**Finding the pressure that gives K3Sb (Fm-3m) a chosen density**

For K3Sb (Fm-3m), the question is which pressure gives a density of 3.30 g/cm³ within 0.03 g/cm³. It is answered with LDA calculations, run in the unnamed code. For this question the available settings are 0, 1, 2, 3 and 4 GPa. No other values can be computed.

The first run, at 0 GPa, gives 2.89 g/cm³. It is known that pressure raises the density. As the value obtained so far is too low, the search moves to 1 GPa, and the result there is 3.05 g/cm³. Drawing a straight line through the two latest points puts the target at roughly 2.6 GPa. At 3 GPa, the nearest available setting, the result is 3.30 g/cm³. This meets the target: at 3 GPa, the result is 3.30 g/cm³, after three runs in total.